## Which of the crystals that contain barium has the wanted volume per atom

This search goes through 12 crystals that contain barium to find one with a volume per atom of 31.112 Å³, within 0.300 Å³. Candidates are calculated one by one with WC, using SIESTA 5.4.2. The mean atomic mass is known for all candidates and is given below.

| candidate | mean atomic mass (u) |
|---|---|
| BaTiO3 (R3m) | 47 |
| Ba2ZrO4 (I4/mmm) | 61 |
| KBa2Nb3O9 (P-3m1) | 49 |
| BaPbO3 (cubic perovskite) | 79 |
| Ba2Se3S (Pc) | 91 |
| Ba2ZnB2O6 (R-3m) | 42 |
| BaTi2PbO6 (Amm2) | 54 |
| BaSrTiSnO6 (F-43m) | 49 |
| BaSrO2 (P4/mmm) | 64 |
| Ba2ZrTiO6 (Pmm2) | 51 |
| BaSrHfTiO6 (Pmmm) | 55 |
| BaSrZr2O6 (Cmmm) | 50 |

The choice is guided by earlier results for crystals that contain barium. In these, the crystals with a higher mean atomic mass mostly also have a larger volume per atom.

The first candidate is BaTiO3. Its volume per atom comes out as 12.779 Å³. This is too low, so the next candidate should have a higher mean atomic mass. We take Ba2Se3S, whose mean atomic mass is 91 u. It gives 31.306 Å³. The result lies within the tolerance around the target, which makes this crystal the answer to the search.